In this exercise we look for the strain along [010] under uniaxial stress at which AlGaInN3 (Cc) has a mean nearest-neighbour distance of 1.9428 Å, within 0.0004 Å. The calculations are done with PET-OMAD-S in UPET. In this exercise the calculations can be carried out only at the settings -0.8, 0, +0.8 and +1.6 %, so the answer must be chosen from among these values.

A first calculation at 0 % yields 1.9458 Å. At this stage the value is too high. It is known that stretching a crystal usually moves its atoms apart, and so the setting −0.8 % should bring the value closer to the target. The run gives 1.9430 Å. The result lies within the tolerance, and the search for 1.9428 Å is complete after two runs.